This entry searches 15 crystals of space group P4/mmm for one with a mean nearest-neighbour distance of 2.07 Å, allowing 0.04 Å. I calculate candidates in turn with PET-MAD-S 1.6, using UPET 0.3.1. The candidates and their known mean atomic masses are:

```
candidate   mean atomic mass (u)
Na2AlAuCl6                    48
VZn2Al                        52
SrCaF4                        34
TaSF2                         63
TiNbRu2                       86
TiPbSeO2                      73
RbCu4Te3                      90
CaSn3Se2S2                    77
TiTaAl2                       71
LaBi2ClO4                     82
MoTe2O9                       41
TlPbI2Cl                     140
Sr2TiSnO6                     44
CsGeI2F                       96
Na4BN2Cl                      21
```

For crystals of space group P4/mmm, earlier results suggest that a higher mean atomic mass mostly goes with a larger mean nearest-neighbour distance, and the choice of candidates follows this.

The first candidate is TiNbRu2, and its mean nearest-neighbour distance comes out as 2.71 Å. That is too high, so the next candidate should have a lower mean atomic mass: SrCaF4, with 34 u. It gives 2.41 Å. Since the value is too high, a lower mean atomic mass is needed. Na4BN2Cl has 21 u and gives 2.07 Å. This is the crystal that was looked for, so the search ends here.